This section searches for the share of Se replaced by Te that brings the mean nearest-neighbour distance of CaSe (rock salt) to 2.94 Å, to within 0.01 Å, using PBEsol calculations in VASP. Calculations can be run only at the settings 0, 25, 50, 75 and 100 %, so the answer has to be taken from among these values.

The result of the first run, at 75 %, is 3.10 Å. With the result too high and only one point so far, a second run at 100 % is needed. It yields 3.15 Å. The last step went the wrong way, so the next run is at 50 %, on the other side. It gives 3.05 Å. The last step went the right way but not far enough, so the next run is at 25 %, further on. It gives 3.00 Å. The result approached the target but fell short, so the search continues at 0 %, which gives 2.94 Å. At 0 %, the value of 2.94 Å meets the target of 2.94 Å, after five runs.